The task is to find, among 9 crystals of space group I2_12_12_1, one whose maximum zone-centre phonon frequency without LO shift is 912.97 cm⁻¹ to within 20.00 cm⁻¹. Each candidate is calculated in turn with SevenNet-l3i5 in SevenNet. We start from known values. The volume per atom of each candidate has been calculated before, and the table shows the results.

| candidate | volume per atom (Å³) |
|---|---|
| MgZnSiO4 | 11.74 |
| ZnGeSbP | 24.49 |
| LiInSeS | 25.24 |
| ZnSiSbP | 23.21 |
| ZnSnAsP | 24.74 |
| GaInAsN | 19.04 |
| LiGaSeS | 22.18 |
| ZnGeSeC | 17.60 |
| LaGeNO2 | 12.09 |

Among crystals of space group I2_12_12_1, a larger volume per atom mostly goes with a lower maximum zone-centre phonon frequency without LO shift, according to earlier results. This helps us choose the next candidate. The first candidate is ZnSnAsP, and its maximum zone-centre phonon frequency without LO shift comes out as 296.72 cm⁻¹. Since the value is too low, we look for a smaller volume per atom. MgZnSiO4, at 11.74 Å³, gives 902.07 cm⁻¹. This crystal meets the requirement, and we stop here after two runs.